## Target density of states near the Fermi level for VMoN2 (P-6m2): a scan over thickness of a film with (11-20) faces

The target is a density of states near the Fermi level of 0.445 states/eV per atom for VMoN2 (P-6m2), with a tolerance of 0.010 states/eV per atom. The setting varied is the thickness of a film with (11-20) faces. Each run uses HSE12s in the unnamed plane-wave code. The atomic positions and cell shapes were taken from a prior r2SCAN relaxation. The set of possible settings was limited to 4.2, 5.6, 7 and 8.4 Å.

At 7 Å, the calculation yields 0.283 states/eV per atom. The result is below the target. With only one point, the direction is unknown. A run at 8.4 Å gives 0.211 states/eV per atom. Reversing direction, we run at 4.2 Å. It returns 0.452 states/eV per atom. This value meets the target of 0.445 states/eV per atom within the tolerance. The search is complete.